The aim is to find, among 10 crystals that contain copper, one with a volume per atom of 28.45 Å³ ± 0.70 Å³. Candidates are calculated one by one with PET-MAD-S 1.6 in UPET 0.3.1. We already have the mean atomic mass for every candidate, as follows.

```
candidate	structure	mean atomic mass (u)
CuInS2	C2/m	60.62
CuGe2N3	Cmc2_1	41.80
Li5CuSO2	P4/mmm	18.03
Al2CuAgTe4	Aem2	91.97
Cs2CuBiCl6	Fm-3m	75.10
Zn2InCuSe4	I-42m	78.13
LaCuSbCl	R3m	89.92
AlCu	P2/m	45.26
LaYCuS4	I4mm	59.94
CuAg3Br4	P-43m	88.35
```

In earlier results for crystals that contain copper, mean atomic mass and volume per atom mostly rise together. We pick candidates with this in mind.

We start with LaCuSbCl, which gives 37.18 Å³. This is too high. A crystal with a lower mean atomic mass is next: CuInS2, with 60.62 u. It gives 17.70 Å³. From a straight line through the last two points, the target lies near a mean atomic mass of 76.79 u. We take Zn2InCuSe4, at 78.13 u, and get 23.65 Å³. This is too low. A crystal with a higher mean atomic mass is next: CuAg3Br4, with 88.35 u. It gives 28.23 Å³. This crystal matches the target. No further candidates are needed.